Pressure needed for a given basal-plane lattice thermal conductivity at 300 K in B6P (R-3m)

Target: a basal-plane lattice thermal conductivity at 300 K of 171 W/(m K) ± 2 W/(m K) for B6P (R-3m). Setting varied: pressure. Method: PET-MAD-S 1.6, run in UPET. Runs are possible only at the following settings: 0, 5, 10 and 15 GPa.

First run: 0 GPa, giving 141 W/(m K). Since the first run sat at one end of the range and came out too low, only the settings on the opposite side are left. 10 GPa is next and gives 170 W/(m K). The target 171 W/(m K) is met within the tolerance, and the search ends.